# Screening of crystals with the zinc-blende structure for a given band gap

Target: band gap of 1.148 eV (tolerance 0.060 eV). Candidates: 11 crystals with the zinc-blende structure. Method: optB88-vdW, SIESTA, one candidate per run. Table: mean nearest-neighbour distance per candidate, from earlier calculations.

```
candidate	mean nearest-neighbour distance (Å)
SnC	2.227
SiC	1.911
InSb	2.882
CdSe	2.680
SiSn	2.647
GaSb	2.707
ZnSe	2.502
CdS	2.568
BP	1.991
BN	1.577
BAs	2.106
```

Earlier results for crystals with the zinc-blende structure show that those with a larger mean nearest-neighbour distance mostly have a smaller band gap. This guides the choice of candidates.

For InSb, the first candidate, the calculation gives 0.000 eV. Below target. A candidate with a smaller mean nearest-neighbour distance is taken: CdS, mean nearest-neighbour distance = 2.568 Å, giving 1.071 eV. Fitting a straight line to the last two points gives a mean nearest-neighbour distance of about 2.545 Å. ZnSe, at 2.502 Å, is the nearest match left. It yields 1.135 eV. This is the crystal being searched for, and the search ends.